### Matching a target maximum zone-centre phonon frequency without LO shift across crystals that contain thallium

For 16 crystals that contain thallium, PBE calculations in VASP determine the maximum zone-centre phonon frequency without LO shift one crystal at a time until one matches 633.51 cm⁻¹ within 20.00 cm⁻¹.

The following table lists the bulk modulus for each candidate, taken from earlier calculations.

```
candidate                   bulk modulus (GPa)
CsTlI2 (P-3m1)                              11
CaTl (CsCl type)                            31
NaTl2 (P6/mmm)                              20
NaTiTlF6 (F-43m)                            31
KTlI2 (P4/mmm)                              14
Tl3I2Br (P-6m2)                             14
CsTlIBr (P4/mmm)                            11
TlBi2 (P6/mmm)                              40
Al2TlP3 (I-4m2)                             70
Tl2Te5 (I4/m)                               10
Tl3Br2Cl (P-6m2)                            17
TlI (rock salt)                             14
LaTlO3 (cubic perovskite)                  126
KTlCl2 (P-3m1)                              17
CsTlBr2 (P-3m1)                             13
TlHgCl3 (cubic perovskite)                  30
```

For crystals that contain thallium, earlier results link a higher bulk modulus to a higher maximum zone-centre phonon frequency without LO shift in most cases, and the choice of the next candidate follows this trend.

The search begins with TlHgCl3, which gives 215.80 cm⁻¹.

The result falls short of the target. We pick LaTlO3, with a higher bulk modulus of 126 GPa, and obtain 635.16 cm⁻¹.

With this result inside the tolerance, the search is complete.